Goal: find the share of In replaced by Ga at which InP (zinc blende) has a mean nearest-neighbour distance of 2.584 Å, within 0.010 Å. We use PET-OMat-S calculations in UPET 0.3.1. Values are available at 0, 25, 50, 75 and 100 %. Other settings have no entries.

The search begins at 75 %, with a result of 2.420 Å.

This is below the target, and the direction is not yet known. The next run is at 50 % and gives 2.450 Å.

This is closer, but not close enough. We go further, to 25 %. The result is 2.477 Å.

The last step helped, but not enough. Next is 0 %. It gives 2.580 Å.

That is within the tolerance. In total the search took four runs.